### Screening crystals that contain silicon for a given formation energy

Using MACE 0.3.16 with MACE-MPA-0, the formation energy is calculated for candidates from 10 crystals that contain silicon, one at a time, until one reaches -1.08 eV/atom within 0.07 eV/atom.

The candidates and their volume per atom, as obtained in earlier calculations, are tabulated below.

```
candidate	structure	volume per atom (Å³)
Zr2SiN4	Imma	11.99
Hf3Si3N8	R3	11.60
CdSiTeC	P3m1	22.34
SrSi2	P4_132	23.27
Zr3Co2Ni2Si5	Pmm2	15.77
WSi2	fluorite	16.28
SnSiO4	I4_1md	10.32
Si9Ge	I-4m2	20.68
V12GaSi3	Fm-3	12.88
Si5Ge7	Cm	22.13
```

Previous results show a tendency, within crystals that contain silicon, for a larger volume per atom to go with a higher formation energy. This informs the order in which candidates are examined. The first candidate is Si9Ge, whose formation energy comes out at 0.01 eV/atom. With the value above the target, a candidate with a smaller volume per atom is needed, and V12GaSi3 (12.88 Å³) gives -0.40 eV/atom. The result lies above the target. The next choice, SnSiO4, has a smaller volume per atom of 10.32 Å³ and gives -2.18 eV/atom. Linear estimate from the last two results: volume per atom about 11.90 Å³. Closest remaining candidate: Zr2SiN4, at 11.99 Å³. Result: -1.12 eV/atom. This meets the target of -1.08 eV/atom to within tolerance, and the search among the crystals ends.